Goal: find the share of Th replaced by Na at which the density of Th (fcc) reaches 6.51 g/cm³, within 0.50 g/cm³. Calculated with r2SCAN in VASP. Settings are limited to 0, 25, 50 and 100 %. Other values cannot be run.

At 0 % the value is 12.01 g/cm³.
The first run used the setting at one end of the range. Its value was too high. Only settings on one side are left, so 25 % is next. It gives 9.34 g/cm³.
A line through the last two points hits the target near 51 %. Closest option is 50 %. Got 6.32 g/cm³.
This is within the tolerance of the target. The search ends.